Runs in Quantum ESPRESSO 7.5 with PBEsol are used to find the biaxial strain in the (0001) plane at which the phonon-limited electron mobility at 300 K in the strained plane of MgZnO2 (R3m) comes to 210.20 cm²/(V s), to within 2.00 cm²/(V s). For the mobility, the bands were fitted to HSE06 in VASP, and the electron–phonon couplings come from a GGA in Quantum ESPRESSO. The available settings are -0.75, 0, +0.75 and +1.5 %, and no others.

Starting at 0 %, the value comes out at 196.77 cm²/(V s). This falls short, but a single run gives no direction. A second run, at −0.75 %, gives 184.76 cm²/(V s). A straight line through the last two runs reaches the target at about +0.84 %. The nearest available setting, +0.75 %, gives 208.81 cm²/(V s). That is within the tolerance, so the search ends here.